Let's find, for Ga2InSbAs2 (Imm2), the biaxial strain in the (001) plane at which the volume per atom is 27.061 Å³, allowing 0.060 Å³ either way. The calculations are done with r2SCAN in the unnamed plane-wave code. Before guessing, remember that the setting can only be -2, -1, 0, +1 and +2 %, because those are the runs we are able to do.

Our first run is at 0 %, and it returns 26.523 Å³.

So far the result is too low. We know that stretching a crystal usually gives it more volume. That points us to +1 %, which comes out at 26.808 Å³.

A linear estimate from the last two runs points to about +1.9 %. Taking the nearest available setting, +2 %, we get 27.081 Å³.

Close enough to 27.061 Å³, and the search ends after three runs.